### Choosing the share of As replaced by P for a set density in AlAsO4 (I-4)

Wanted is the share of As replaced by P at which the density of AlAsO4 (I-4) comes to 2.451 g/cm³, give or take 0.030 g/cm³. The answer comes from calculations with PBEsol in VASP 6.6.1. Runs are possible only at 0, 25, 50, 75 and 100 %.

At 100 %, the first calculation gives 2.136 g/cm³. The first run used a setting at one end of the range. Its value was too low. Only settings on one side remain. The next run uses 50 %. It gives 2.471 g/cm³. This matches the target of 2.451 g/cm³ within the tolerance. The search stops here. For exactly 2.451 g/cm³, interpolation between the runs gives about 53.0 %.